Which pressure brings the volume per atom of Co3IrMo4 (Pmm2) to 13.026 Å³, within 0.010 Å³? Calculations with r2SCAN, done in VASP, settle this. The available settings are 0, 2, 4 and 6 GPa. No other setting can be run.

Start at 2 GPa. The run gives 13.202 Å³.

The value so far is too high. Since pressure lowers the volume per atom, the next setting is 6 GPa. It gives 13.030 Å³.

This matches 13.026 Å³ within the tolerance. The search stops after two runs.